This search looks for the biaxial strain in the (100) plane that brings the volume per atom of Co5Pd3 (Pm) to 12.736 Å³. A deviation of up to 0.010 Å³ is accepted. All runs use MEAM in LAMMPS. Only the settings -1, -0.5, 0, +0.5 and +1 % were available for the runs.

The starting point is 0 %. It gives 12.598 Å³. The value obtained so far is too low. Since stretching a crystal usually gives it more volume, the search moves to +0.5 %. This run gives 12.669 Å³. A straight line through the last two runs reaches the target at about +0.97 %. The nearest available setting is +1 %. It gives 12.739 Å³. This is close enough to the target value of 12.736 Å³. The search therefore ends.

The runs described above are summarised here in the order in which they were performed.

```
strain (%)  volume per atom (Å³)
0                         12.598
0.5                       12.669
1                         12.739
```